**Which biaxial strain in the (001) plane yields the wanted strain normal to the plane in Na2CrInO4 (C2/m)**

At what biaxial strain in the (001) plane does the strain normal to the plane of Na2CrInO4 (C2/m) reach -0.431 %, within 0.080 %? Calculations with PBE in VASP answer this. Only -1.5, -0.75, +0.75 and +1.5 % are open to calculation.

The first setting tried is +1.5 %. It yields -0.789 %. The result is too low, and a crystal that is stretched in a plane usually gets thinner across it. So -0.75 % is the next setting. It yields 0.405 %.

By a linear estimate, the target lies at about +0.83 %. The closest available setting is +0.75 %, and it gives -0.401 %. This is within the tolerance. The search ends.